**Finding the shear strain between [0001] and [11-20] that gives SiGe3 (P3m1) a chosen mean nearest-neighbour distance**

Which shear strain between [0001] and [11-20] gives SiGe3 (P3m1) a mean nearest-neighbour distance of 2.4084 Å? A result within 0.0006 Å counts as a hit. Runs are made with SCAN in GPAW 26.7.0. The runs are limited to 0, +2.25, +4.5 and +6.75 %.

We start at 0 %. The result is 2.4173 Å. The first run sits at one end of the available settings. Its value is too high. Settings on one side remain to be tried. Next comes +4.5 %, with a result of 2.4086 Å. 2.4086 Å at +4.5 % is within the tolerance. The search is complete after two runs.